Target: a uniaxial stress of -0.44 GPa for Zn6Ni5Au (Pmmm), to within 0.09 GPa, by varying the strain along [100] under uniaxial stress. Calculations were done with PBEsol in the unnamed plane-wave code. Calculations can only be run at the following settings: -1, -0.5, +0.5 and +1 %.

The run at -1 % comes out at -0.74 GPa. The current value is too low. As more stretching needs more tensile stress, -0.5 % is the sensible next step, and it gives -0.42 GPa. That meets the tolerance, and the search finishes after two runs.